## Picking one of the crystals of space group F-43m that contain oxygen by its band gap

The question: which of 9 crystals of space group F-43m that contain oxygen has a band gap of 4.395 eV, within 0.200 eV? The band gap is calculated with LDA in Quantum ESPRESSO, one candidate at a time. The following table lists the volume per atom of the candidates. All values come from earlier calculations.

```json
[
  {"candidate": "ZnIn4CdO8", "volume per atom (Å³)": 12.8},
  {"candidate": "HfSiO4", "volume per atom (Å³)": 22.6},
  {"candidate": "MgCdNi4O8", "volume per atom (Å³)": 10.0},
  {"candidate": "SiGeO4", "volume per atom (Å³)": 18.5},
  {"candidate": "BaNaZrNbO6", "volume per atom (Å³)": 13.3},
  {"candidate": "ZnCdNi4O8", "volume per atom (Å³)": 9.9},
  {"candidate": "KNaNbSbO6", "volume per atom (Å³)": 12.1},
  {"candidate": "CdNi4HgO8", "volume per atom (Å³)": 10.5},
  {"candidate": "BaNaZrTaO6", "volume per atom (Å³)": 13.1}
]
```

Earlier results on crystals of space group F-43m that contain oxygen help here. Where the volume per atom is larger, the band gap is mostly larger. The next candidate is chosen on this basis.

We start with KNaNbSbO6. The result is 2.772 eV. The result is too low. BaNaZrNbO6 has a larger volume per atom, namely 13.3 Å³. It comes out at 2.352 eV. The rule of thumb does not hold for BaNaZrNbO6. Its result moved away from the target. Clearly, the volume per atom is not the only factor. We are below the target. We pick a crystal with a larger volume per atom. That is SiGeO4, with 18.5 Å³, and it gives 4.390 eV. This is the crystal we were looking for. Its result matches the target, 4.395 eV.